### Shear strain between [11-20] and [0001] required for a specified mean nearest-neighbour distance in Mg2SiGeO6 (R3)

Target: a mean nearest-neighbour distance of 1.8233 Å for Mg2SiGeO6 (R3), tolerance 0.0004 Å. Variable: shear strain between [11-20] and [0001]. Calculations: rigid-ion Morse in LAMMPS 22 Jul 2025. Only the settings 0, +1.5, +3 and +4.5 % can be run.

Starting at 0 %, the calculation gives 1.8257 Å.

Result of the first run, made at an extreme setting: too high. This leaves settings on one side only. +3 % is run next and gives 1.8203 Å.

From a straight line through the two latest results, the target falls at roughly +1.3 %. The closest available setting is +1.5 %. It yields 1.8231 Å.

The target of 1.8233 Å is met within tolerance, and the search stops here.

The following table records each run described above, in the order performed.

```json
[
  {"strain (%)": 0, "mean nearest-neighbour distance (Å)": 1.8257},
  {"strain (%)": 3, "mean nearest-neighbour distance (Å)": 1.8203},
  {"strain (%)": 1.5, "mean nearest-neighbour distance (Å)": 1.8231}
]
```